Screening crystals of space group Pmmm by effective electron mass

The question now is which of 8 crystals of space group Pmmm has an effective electron mass of 0.233 mₑ, to within 0.009 mₑ. I calculate the effective electron mass with PBE in SIESTA 5.4.2, one candidate at a time. I should add that the structures themselves were relaxed earlier with PBEsol, not with the method used for these values. For each candidate the band gap is already available from earlier calculations. I list them here.

| candidate | band gap (eV) |
|---|---|
| Zr2HfGeO8 | 1.32 |
| Cs2Pb2I3Br3 | 1.16 |
| HfSi2SnO8 | 1.88 |
| SrSiGePbO6 | 0.30 |
| Ti2GeSnO8 | 1.28 |
| ZrHfGeSnO8 | 1.20 |
| HfSiSn2O8 | 1.50 |
| HfGeSn2O8 | 1.12 |

For crystals of space group Pmmm, I know from earlier results that the effective electron mass mostly rises with the band gap. Where I need a larger effective electron mass, I pick a candidate whose band gap is larger. For HfSi2SnO8, the first candidate, I find 0.448 mₑ. Since the value lies above the target, I choose a crystal with a smaller band gap. This is HfGeSn2O8 (1.12 eV), which gives 0.238 mₑ. The result lies within the tolerance of the target, which makes this the crystal I wanted.